Candidates for a target band gap among crystals that contain sulfur

Among 16 crystals that contain sulfur, one with a band gap of 1.10 eV, within 0.10 eV, is sought. Calculations use PBEsol in VASP, one candidate per run. The crystal structures were relaxed beforehand with a different method, r2SCAN. The table below gives the mean atomic mass of every candidate, which is known beforehand.

```
candidate     structure  mean atomic mass (u)
Mg2Cd2Te2SeS       Pmm2                 79.96
Pb5Se2S3           Immm                129.01
Rb2TaAgS4          Fddd                 73.50
Zn3Pb3Se4S2        P4mm                 99.81
KAgGeS3            P2_1                 52.63
CdZnS2           P6_3mc                 60.48
Cd3Hg2Se2S3         R3m                 99.25
Pb7SeS6            C2/m                122.98
HfTiS4               Pc                 59.10
Zn5HgSe2S4           Cm                 67.81
SrLuCuS3           Cmcm                 70.39
LiAgGeS3           P2_1                 47.27
CsCSN              Pnma                 47.75
BiS2               C2/m                 91.03
Hg3Pb3Se4S2        P4mm                133.61
Mg3Pb3Se4S2        P4mm                 89.54
```

Within crystals that contain sulfur, earlier results link a higher mean atomic mass to a smaller band gap in most cases. The selection relies on this.

The first candidate is Cd3Hg2Se2S3, with a band gap of 0.00 eV.

Since the value falls short of the target, Rb2TaAgS4 is chosen next for its lower mean atomic mass of 73.50 u. Result: 2.49 eV.

By a linear estimate from the last two results, the target lies at a mean atomic mass near 87.87 u. Mg3Pb3Se4S2, at 89.54 u, is the closest remaining candidate and gives 0.95 eV.

To raise the value, a crystal with a lower mean atomic mass is taken: Mg2Cd2Te2SeS, at 79.96 u. Its result is 1.04 eV.

This is the crystal sought, and the search ends.